PBE calculations in CP2K 2026.2 locate the thickness of a film with (110) faces that gives SrTe (rock salt) a mean nearest-neighbour distance of 3.23 Å, within 0.01 Å. The setup permits calculations at 4.7, 9.4, 14 and 18.7 Å and at no other settings.

The search begins at 18.7 Å, which gives 3.29 Å.
The search opens at the extreme end of the range, and the result there is too high. That leaves settings on one side only. We run 9.4 Å next and obtain 3.23 Å.
This lies within the tolerance around the target of 3.23 Å, so the search stops after two runs.